Screening tantalum-doped crystals for a target change in volume per atom

Which of 8 tantalum-doped crystals has a change in volume per atom of −1.37 %, within 0.07 %? The change in volume per atom is calculated with SevenNet-l3i5+D3(BJ) in SevenNet, one candidate at a time. For each candidate, the distance to the site's neighbours from earlier calculations is as follows.

```
candidate,crystal structure,defect,mean distance to neighbours (Å)
Hf2Se3S,P3m1,"Ta-doped, cell of 24 atoms",2.56
Mg3Nb6O11,P-3m1,"Ta-doped, cell of 40 atoms",2.11
GeSnSe3S,P3m1,"Ta-doped, −1.6% biaxial strain in the (0001) plane, cell of 24 atoms",2.54
ZrHf3Se5S3,P3m1,"Ta-doped, cell of 36 atoms",2.55
Ti2SiGeO8,Immm,"Ta-doped, cell of 36 atoms",1.98
SrTiO3,I4/mcm,"Ta-doped, cell of 40 atoms",2.64
MoS2,R3m,"Ta-doped, cell of 36 atoms",2.44
MoSnS4,P-6m2,"Ta-doped, cell of 24 atoms",2.47
```

The choice is guided by earlier results for tantalum-doped crystals: where the distance to the site's neighbours is larger, the change in volume per atom is mostly smaller.

Ta-doped Hf2Se3S is run first and yields −1.98 %. Too low. Next comes Ta-doped MoS2, with a smaller distance to the site's neighbours of 2.44 Å, giving 0.41 %. A straight line through the last two results puts the target at a distance to the site's neighbours of about 2.53 Å. Of those left, Ta-doped GeSnSe3S comes nearest (2.54 Å) and gives −1.14 %. Joining the last two results by a straight line points to a distance to the site's neighbours of about 2.55 Å. Among the rest, Ta-doped ZrHf3Se5S3, at 2.55 Å, is closest. Its result is −1.41 %. Ta-doped ZrHf3Se5S3 hits the target of −1.37 % with −1.41 %, after four runs.